Matching the maximum zone-centre phonon frequency without LO shift of PdTe2 (CdI2 type) to a goal through the pressure

We want to find the pressure at which PdTe2 (CdI2 type) has a maximum zone-centre phonon frequency without LO shift of 187.7 cm⁻¹, give or take 0.7 cm⁻¹. To find it, we run PBEsol calculations in VASP 6.6.1. The available settings are limited to 0, 1.5, 3 and 6 GPa.

At 0 GPa, the first calculation yields 184.6 cm⁻¹.
The value from the first run, made at one end of the range of settings, is too low. The remaining candidates all lie on one side of it. Taking 3 GPa next, we get 191.0 cm⁻¹.
A linear estimate from the last two runs points to about 1.5 GPa. The nearest setting we can use is 1.5 GPa, and it gives 188.0 cm⁻¹.
That does it: 1.5 GPa gives 188.0 cm⁻¹, close enough to the target of 187.7 cm⁻¹. In all, we made three runs.